In this part I wanted to find out at which thickness of a film with (11-20) faces the mean nearest-neighbour distance of ZnHgSe2 (R3m) reaches 2.460 Å, within 0.001 Å. To answer this I ran calculations with PBEsol in VASP. The settings available to me were 4.1, 6.2, 8.3 and 10.4 Å, and no others.

The first calculation was at 10.4 Å, and the result was 2.469 Å. I began with the extreme setting, but the value it gave was too high. All remaining settings lay on one side of it. With 6.2 Å I obtained 2.457 Å.

The target lay between the results at 6.2 Å and 10.4 Å, so I tried 8.3 Å, which lies between them. It gave 2.460 Å. The result is within the tolerance, which ended the search after three runs.